The question considered is which of 11 films with (010) faces reaches an ionisation energy of 4.554 eV, with a tolerance of 0.100 eV. The ionisation energy is computed candidate by candidate, with LDA in SIESTA. Structural relaxation was carried out separately, with PBE, before the properties were computed. The table below lists, for each candidate, the band gap obtained in earlier calculations.

\begin{tabular}{lrrr}
\hline
candidate & crystal structure & film & band gap (eV) \\
\hline
AlGa2SbAs2(010) & Cm & 4.2 Å & 1.49 \\
Si5Ge(010) & Imm2 & 11.7 Å, H-capped & 0.90 \\
HfNbO4(010) & Pmmn & 7.2 Å & 0.16 \\
Li2AlGaO4(010) & C2/m & 5.8 Å & 3.09 \\
TaNbO5(010) & P2\_1/m & 3.9 Å & 2.57 \\
Si2Ge2SnC(010) & Cm & 3.7 Å & 0.71 \\
Y2O3(010) & Pbcn & 8.7 Å & 2.66 \\
K2Au2GeSe4(010) & Fddd & 14.0 Å & 1.33 \\
Cs3ClO(010) & Pnma & 9.0 Å & 1.51 \\
AlGaTlP3(010) & Imm2 & 8.0 Å & 1.08 \\
Si3Ge(010) & Imm2 & 12.9 Å, H-capped & 0.51 \\
\hline
\end{tabular}

In earlier results for films with (010) faces, the ionisation energy was mostly higher when the band gap was larger. This tendency is used to select among the candidates.

1. Calculated first, AlGaTlP3(010) has an ionisation energy of 5.282 eV.
2. The value is above the target. Next comes a crystal with a smaller band gap: Si3Ge(010), at 0.51 eV. Its result is 4.545 eV.

As the result falls within the tolerance, this crystal is the one the search was for.